# Choosing the biaxial strain in the (100) plane for a set mean nearest-neighbour distance in Sb2Se3 (Pnma)

The question is which biaxial strain in the (100) plane brings the mean nearest-neighbour distance of Sb2Se3 (Pnma) to 2.6409 Å within 0.0008 Å. It is answered by runs with r2SCAN+D3(BJ) in VASP 6.6.1. Results can be obtained at 0, +1, +2 and +3 % only.

At 0 %, the first calculation gives 2.6469 Å. The first run used an end setting. Its result is too high. So the remaining candidates all lie on one side. The run at +1 % comes next. It yields 2.6434 Å. By a straight line through the last two results, the target lies at about +1.7 %. The nearest setting available is +2 %. There the result is 2.6394 Å. The results for +1 % and +2 % lie on either side of 2.6409 Å. These are neighbouring settings. Neither falls within the tolerance. The closer result comes from +2 %: 2.6394 Å. A straight line between them would reach 2.6409 Å near +1.6 %.